### Biaxial strain in the (001) plane and the mean nearest-neighbour distance of YZn (CsCl type)

Target: a mean nearest-neighbour distance of 3.113 Å for YZn (CsCl type), within 0.002 Å. Variable: biaxial strain in the (001) plane. Method: SevenNet-0 in SevenNet. The set of possible settings is fixed. It consists of -2, -1, 0, +1 and +2 %.

At 0 %, the first run gives 3.102 Å. Because stretching a crystal usually moves its atoms apart and the current value is too low, the next setting to try is +2 %. This yields 3.123 Å. By a linear estimate the target lies near +1.0 %. The nearest setting available is +1 %. Result: 3.112 Å. The tolerance is met. The search stops here.